## Pressure as a control of the band gap in Sr2ZnN2 (I4/mmm)

We determine the pressure at which the band gap of Sr2ZnN2 (I4/mmm) reaches 0.76 eV, within 0.03 eV, using PBEsol calculations in VASP 6.6.1. Calculations are available only at 0, 5, 10 and 20 GPa.

At 5 GPa, the first calculation yields 0.69 eV.

This is below the target, and a single run does not show which way to move, so a second run is made at 0 GPa. It gives 0.77 eV.

The target of 0.76 eV is thus met within the tolerance, and the search stops here.

Exactly 0.76 eV would follow at about 0.62 GPa, by interpolation between the runs.